The aim of this part of the work was to locate the biaxial strain in the (100) plane for which the density of Al4Ni3 (C2/m) equals 4.685 g/cm³ within a tolerance of 0.009 g/cm³. The calculations were carried out with PET-OMAD-S in UPET. Since runs are possible only at -2.4, -1.2, 0, +1.2 and +2.4 %, the answer is restricted to these values.

The search started from 0 %, which gives a value of 4.766 g/cm³. It is known that stretching a crystal usually lowers its density. As the current result was too high, this pointed to +1.2 % as the next setting, and the run there gave 4.725 g/cm³.

The straight line defined by the last two results crosses the target at approximately +2.4 %, so the next run was made at +2.4 %, the nearest available setting. It yields 4.681 g/cm³. This value lies within the tolerance, so the search was complete after three runs.